Density of TaNbAl2O8 (Pnc2) as a function of biaxial strain in the (100) plane

The question addressed is at which biaxial strain in the (100) plane the density of TaNbAl2O8 (Pnc2) comes to 5.996 g/cm³, within 0.010 g/cm³. It is answered with MACE-MPA-0 calculations in MACE. Runs are restricted to -0.75, 0, +0.75 and +1.5 %.

A value of 6.067 g/cm³ results from the initial run at 0 %. Because stretching a crystal usually lowers its density, and the value so far is too high, the search was moved to +0.75 %. A value of 6.017 g/cm³ was found. The change was in the right direction but too small. A further step to +1.5 % is made and gives 5.968 g/cm³. Neither +0.75 % nor +1.5 % gives a result within the tolerance, although the target of 5.996 g/cm³ lies between them and no setting exists between the two. The best of them is +0.75 %, at 6.017 g/cm³. A straight line between their results meets 5.996 g/cm³ at about +1.07 %.